This section describes a search for the biaxial strain in the (001) plane that brings the minimum direct gap of Ag2GePbTe4 (Ama2) to 0.48 eV, within a tolerance of 0.01 eV. All runs used TPSS in VASP 6.6.1. Only the settings -2.4, -1.6, -0.8 and 0 % are accessible in these calculations.

Starting at 0 %, we obtain 0.53 eV.

Because the first run was made at an extreme setting and its value came out too high, the search can move in one direction only. With −0.8 %, the result is 0.51 eV.

The last step helped but was not large enough. A run further on, at −2.4 %, gives 0.45 eV.

The linear estimate based on the last two runs is about −1.60 %. At −1.6 %, the nearest setting available, the result is 0.48 eV.

This is within the tolerance, so the search is complete.